The lattice parameter c of NaBiS2 (P4/mmm) as a function of pressure

At which pressure does NaBiS2 (P4/mmm) have a lattice parameter c of 5.436 Å, within 0.004 Å? Calculations with PBEsol in VASP provide the answer. The calculations can only be run at the following settings: 0, 1, 2, 3 and 4 GPa.

A first calculation at 0 GPa yields 5.496 Å. As pressure usually shortens the lattice parameters, and the present value is too high, the search moves towards 2 GPa. With this setting we obtain 5.453 Å.

The linear estimate from the last two runs is about 2.8 GPa. The nearest available setting is 3 GPa, and there the value is 5.434 Å. This result is close enough to the target of 5.436 Å, and the search stops after three runs.